We search for the shear strain between [100] and [010] that brings the mean nearest-neighbour distance of Bi2IBr (Cm) to 3.0032 Å, within 0.0005 Å, using PET-MAD-S 1.6+D3(BJ) calculations in UPET. Runs can be made at 0, +1.5, +3 and +4.5 % and at no other settings.

The run at +4.5 % comes first and gives 2.9928 Å. With the value of the first run too low at the extreme setting, the search can proceed in one direction only. It continues with +3 %, giving 2.9966 Å. A straight line through the last two runs reaches the target at about +0.4 %. The nearest available setting, 0 %, gives 3.0035 Å. The result is within tolerance, which ends the search after three runs.

All runs described above, in the order performed:

```json
[
  {"strain (%)": 4.5, "mean nearest-neighbour distance (Å)": 2.9928},
  {"strain (%)": 3, "mean nearest-neighbour distance (Å)": 2.9966},
  {"strain (%)": 0, "mean nearest-neighbour distance (Å)": 3.0035}
]
```